## Picking one of the crystals that contain indium by its band gap

Among 13 crystals that contain indium, find one with a band gap of 0.711 eV (tolerance 0.090 eV). Calculations: TASK in VASP 6.6.1, one candidate per run. Geometries come from an earlier relaxation with r2SCAN. Candidates and their known mean atomic mass:

| candidate | structure | mean atomic mass (u) |
|---|---|---|
| InN | rock salt | 64.4 |
| AlGa2In2As5 | I-4m2 | 77.1 |
| AlGa2In2Sb5 | I-4m2 | 100.5 |
| AlIn2AsP2 | P3m1 | 65.6 |
| Al2InSbP2 | Cm | 58.7 |
| AlIn5As3P3 | P3m1 | 76.6 |
| In4PN3 | Pm | 66.5 |
| Sc2In2BN5 | R3m | 40.0 |
| In4BiSb3 | P-43m | 129.2 |
| GaIn2Bi3 | I-4m2 | 154.4 |
| Al2InBiP2 | Cm | 73.3 |
| ZnInCuSe3 | Cm | 80.1 |
| Al2InAsP2 | Cm | 50.9 |

Among crystals that contain indium, those with a higher mean atomic mass have mostly had a smaller band gap in earlier results. That guides which candidate to try.

First up: Sc2In2BN5, giving 1.722 eV.

Above the target. A higher mean atomic mass is tried with ZnInCuSe3 (80.1 u), which gives 0.690 eV.

That is the one, so no further candidates need to be checked.